## Which of the crystals that contain selenium has the wanted effective electron mass

Which of 12 crystals that contain selenium has an effective electron mass of 0.41 mₑ, within 0.01 mₑ? The effective electron mass is calculated with MGGAC in VASP 6.6.1, one candidate at a time. A separate method, HSE06, was used to relax the structures first. Previous work has computed the minimum direct gap for each candidate. The table collects these values.

<table>
<tr><th>candidate</th><th>structure</th><th>minimum direct gap (eV)</th></tr>
<tr><td>CdAg2SiSe2S2</td><td>C2</td><td>1.754</td></tr>
<tr><td>Mg5HgSe2S4</td><td>P3m1</td><td>2.273</td></tr>
<tr><td>MgGe2SeS2</td><td>I4/mmm</td><td>0.866</td></tr>
<tr><td>LiAl2AgSe4</td><td>I-4</td><td>3.503</td></tr>
<tr><td>Ge2Bi2Se5</td><td>Cm</td><td>0.887</td></tr>
<tr><td>MgAg2GeSe2S2</td><td>Fmm2</td><td>1.407</td></tr>
<tr><td>Ag2HgGeSe2S2</td><td>Fmm2</td><td>0.799</td></tr>
<tr><td>Al2TeSe2</td><td>P1</td><td>3.124</td></tr>
<tr><td>CdAg2GeSe2S2</td><td>Fmm2</td><td>1.111</td></tr>
<tr><td>MgPb2SeS2</td><td>I4/mmm</td><td>1.714</td></tr>
<tr><td>ZnAg2GeSe2S2</td><td>Fmm2</td><td>1.042</td></tr>
<tr><td>MgSn2SeS2</td><td>I4/mmm</td><td>1.139</td></tr>
</table>

In earlier results for crystals that contain selenium, those with a larger minimum direct gap mostly had a larger effective electron mass. This rule shapes which candidate comes next.

The first calculation is for MgGe2SeS2. It yields 0.18 mₑ. This is below the target. A candidate with a larger minimum direct gap should help, and Al2TeSe2 has one, at 3.124 eV. Its result is 0.41 mₑ. The result falls within the tolerance. This is the crystal the search set out to find.